Among 8 crystals of three elements, one is sought whose effective hole mass lies within 0.1 mₑ of 0.8 mₑ. Candidates are calculated one after the other, using PBE in CP2K.

The minimum direct gaps of the candidates come from earlier calculations. They are as follows.

| candidate | minimum direct gap (eV) |
|---|---|
| CsReSe4 (I4_1/amd) | 0.74 |
| LiZnP (half-Heusler) | 1.45 |
| TiRuTe (half-Heusler) | 1.01 |
| BaTiS3 (R3m) | 1.20 |
| ScGaN2 (Cm) | 2.76 |
| WSnO5 (Pmn2_1) | 1.48 |
| HfTiS4 (I4_1/amd) | 1.14 |
| HfGeO4 (I-4m2) | 2.89 |

For crystals of three elements, the minimum direct gap and the effective hole mass mostly rise together. Earlier results show this. The choice of the next candidate follows it.

Starting with HfGeO4 gives 4.4 mₑ.

Too high. CsReSe4 is chosen next for its smaller minimum direct gap of 0.74 eV. The result is 0.8 mₑ.

This crystal is the match. The search took two runs.